# Substitution energy across titanium-doped crystals

There are 11 titanium-doped crystals to choose from. We want one whose substitution energy is −0.315 eV, to within 0.070 eV. The substitution energy is calculated for each candidate in turn, with the unnamed code at the r2SCAN+SOC level.

The change in volume per atom of every candidate is already known from earlier calculations. Here they are.

<table>
<tr><th>candidate</th><th>crystal structure</th><th>defect</th><th>change in volume (%)</th></tr>
<tr><td>Pd</td><td>fcc</td><td>Ti-doped, cell of 27 atoms</td><td>−0.16</td></tr>
<tr><td>Nb3In</td><td>Pm-3n</td><td>Ti-doped, cell of 32 atoms</td><td>−0.06</td></tr>
<tr><td>LuH2</td><td>fluorite</td><td>Ti-doped, cell of 24 atoms</td><td>−4.19</td></tr>
<tr><td>Sc4C3</td><td>I-43d</td><td>Ti-doped, cell of 56 atoms</td><td>−0.63</td></tr>
<tr><td>VIr3</td><td>Cu3Au type</td><td>Ti-doped, cell of 32 atoms</td><td>0.41</td></tr>
<tr><td>TaC</td><td>rock salt</td><td>Ti-doped, cell of 54 atoms</td><td>−0.23</td></tr>
<tr><td>VMoB4</td><td>Pmmm</td><td>Ti-doped, cell of 24 atoms</td><td>0.91</td></tr>
<tr><td>HfB2</td><td>P6/mmm</td><td>Ti-doped, cell of 24 atoms</td><td>−1.52</td></tr>
<tr><td>Hf4Co7Ge6</td><td>Im-3m</td><td>Ti-doped, cell of 34 atoms</td><td>−0.85</td></tr>
<tr><td>NbCu3S4</td><td>P-43m</td><td>Ti-doped, cell of 32 atoms</td><td>−0.22</td></tr>
<tr><td>NbIr</td><td>P4/mmm</td><td>Ti-doped, cell of 32 atoms</td><td>−0.31</td></tr>
</table>

For titanium-doped crystals, earlier results link change in volume per atom and substitution energy. As the change in volume per atom rises, the substitution energy usually falls. The choice follows that link. The first candidate is Ti-doped HfB2. Its substitution energy comes out as 0.080 eV. Since the value is too high, we look for a larger change in volume per atom. Ti-doped Hf4Co7Ge6 has −0.85 %. It gives 0.383 eV. The rule of thumb fails for Ti-doped Hf4Co7Ge6. Its result moved away from the target, so the change in volume per atom is not the whole story. Since the value is too high, we look for a larger change in volume per atom. Ti-doped Nb3In has −0.06 %. It gives −0.288 eV. This is the crystal the search was after. It took three runs to find it.